# Choosing the thickness of a film with (110) faces that gives BeSiAs2 (I-42d) a wanted mean nearest-neighbour distance

We look for the thickness of a film with (110) faces at which BeSiAs2 (I-42d) has a mean nearest-neighbour distance of 2.2581 Å. A deviation of up to 0.0010 Å is accepted. The calculations use PBEsol in VASP 6.6.1. Calculations are available only at 3.8, 7.5, 11.3 and 15.1 Å.

A first calculation at 3.8 Å yields 2.2317 Å. The first run was made at a setting at one end of the range, and its value was too low, so only settings on one side remain. The next run therefore uses 7.5 Å, which gives 2.2507 Å.

The direction was right, but the step was too short. We go further, to 11.3 Å. This gives 2.2583 Å. This value is close enough to 2.2581 Å. The search ends after three runs.

The table below gives each run in turn. The sequence matches the order of the work.

```
thickness (Å)  mean nearest-neighbour distance (Å)
3.8                                         2.2317
7.5                                         2.2507
11.3                                        2.2583
```